## Search among crystals of space group P-6m2 that contain nitrogen for a target lattice parameter a

To find which of 14 crystals of space group P-6m2 that contain nitrogen has a lattice parameter a of 2.79 Å within 0.02 Å, I calculated the candidates one by one with r2SCAN+rVV10 in VASP. For all candidates, the mean atomic mass is known beforehand. The values are listed below.

| candidate | mean atomic mass (u) |
|---|---|
| InBPN | 43 |
| AlBAsN | 32 |
| Al2B2PN3 | 19 |
| CuAgSi4N6 | 31 |
| B3PN2 | 15 |
| B3AsN2 | 23 |
| GaBPN | 31 |
| AlBPN | 21 |
| ZnSiN2 | 30 |
| Ga2IN | 70 |
| B2PN | 17 |
| B3SbN2 | 30 |
| BN | 12 |
| B2AsN | 28 |

Earlier results for crystals of space group P-6m2 that contain nitrogen show that those with a higher mean atomic mass mostly have a larger lattice parameter a. I used this to guide the choice of the next candidate. Starting with B3AsN2, I obtain 2.89 Å. Since the result exceeds the target, the next candidate has a lower mean atomic mass. I took B2PN (17 u) and obtained 2.91 Å. Against the rule of thumb, B2PN moved the result away from the target. The mean atomic mass evidently does not determine the outcome alone, and the search continued. Since the result exceeds the target, the next candidate has a lower mean atomic mass. I took BN (12 u) and obtained 2.50 Å. A straight line through the last two results puts the target at a mean atomic mass of about 16 u. Of the remaining candidates, B3PN2 comes nearest (15 u), and it gives 2.79 Å. With this result, the crystal meets the target value 2.79 Å, and no further candidates were needed.